Which of 10 crystals that contain yttrium has an effective hole mass of 0.711 mₑ within 0.040 mₑ? Candidates calculated in turn with PBEsol using SIESTA 5.4.2. Input structures: relaxed with PBE. Band gap for each candidate, from earlier calculations:

```
candidate  structure  band gap (eV)
YGa5N6          P3m1           1.51
CaYGaO4         I4mm           3.71
YNbO4          P-4m2           1.58
LuYO3           P3m1           4.05
YTlSeO          Pmm2           0.41
YAl4N5          R-3m           0.30
YAl3N4          C2/m           1.68
LaYAl2O6       P-3m1           3.27
Ba2YCu5S6       C2/m           0.86
YAlO3           R-3c           4.98
```

Among crystals that contain yttrium, those with a larger band gap have mostly had a larger effective hole mass in earlier results, so the search uses band gap as a guide. LuYO3 first. Result 0.856 mₑ. Above target, so smaller band gap next: CaYGaO4, band gap 3.71 eV, gives 1.401 mₑ. Away from the target with CaYGaO4, contrary to what band gap suggested. Continuing the search. Since the result exceeds the target, Ba2YCu5S6 follows, its band gap being smaller at 0.86 eV. The result is 0.717 mₑ. This crystal fits. No further candidates checked.